The question here is at which pressure the band gap of Ca2ZrTiO6 (P4/mmm) reaches 2.991 eV, within 0.005 eV, and calculations with r2SCAN in VASP are used to answer it. Only the settings 0, 2, 4 and 8 GPa are open to calculation, which means that the value in question has to be located within this fixed set.

At 2 GPa, the starting point, the result is 2.918 eV. This is too low, and since a single run does not show which way to go, a second run is made at 8 GPa. It gives 2.994 eV.

This meets the target: at 8 GPa the result is 2.994 eV, after two runs in all. Interpolating between the runs, one would reach exactly 2.991 eV at about 7.76 GPa.